This memo reports a search for the thickness of a film with (11-20) faces at which NbS (WC type) has a work function of 3.970 eV, to within 0.010 eV. All runs use PBEsol in GPAW. Only the following settings can be checked: 4.9, 6.5, 8.2 and 9.8 Å.

The first run, at 6.5 Å, gives 4.001 eV.

That is too high, and one run does not show which way to go. A second run at 4.9 Å gives 3.969 eV. This lies within tolerance of the target of 3.970 eV, and the search ends after two runs.